At what biaxial strain in the (100) plane does the volume per atom of FeNi4Ir2Ge (P4/mmm) come to 12.331 Å³, within 0.010 Å³? This is answered by calculations with PBE, carried out in the unnamed plane-wave code. The settings covered by the runs are -1.5, -1, -0.5 and 0 %. No other settings can be checked with this data.

The first run, at 0 %, gives 12.413 Å³.

The value so far is too high. Since stretching a crystal usually gives it more volume, the next run uses −1 %, which gives 12.261 Å³.

The last two runs define a straight line that meets the target at about −0.54 %. The nearest setting available is −0.5 %, where the calculation gives 12.335 Å³.

This is within the tolerance, and the search ends after three runs.

The runs described above are summarised in the table below, in the order in which they were performed.

```
strain (%)  volume per atom (Å³)
0                         12.413
−1                        12.261
−0.5                      12.335
```